We want to find, among 9 crystals that contain beryllium, one with a minimum optical phonon frequency of 131 cm⁻¹ give or take 2 cm⁻¹. Each candidate is calculated in turn using VASP with PBE+D3(BJ).

Here is the bulk modulus for each candidate, as found in earlier calculations.

| candidate | bulk modulus (GPa) |
|---|---|
| BeBrCl (Ima2) | 11 |
| Be2PI (P3m1) | 41 |
| Be3CS (P3m1) | 64 |
| Be2AsI (P3m1) | 38 |
| BeBr2 (Ibam) | 11 |
| Be2SbI (P3m1) | 28 |
| BeSnS2 (Cm) | 29 |
| BeCl2 (Ibam) | 11 |
| BeCdSeS (P3m1) | 63 |

Previous results for crystals that contain beryllium show minimum optical phonon frequency mostly increasing with bulk modulus, so the candidates are chosen with that in mind. For Be2PI, the first candidate, we get 72 cm⁻¹. Too low, so we pick a candidate with a higher bulk modulus. Be3CS has 64 GPa and gives 132 cm⁻¹. That matches 131 cm⁻¹ within the tolerance, so this crystal is the one, found after two runs.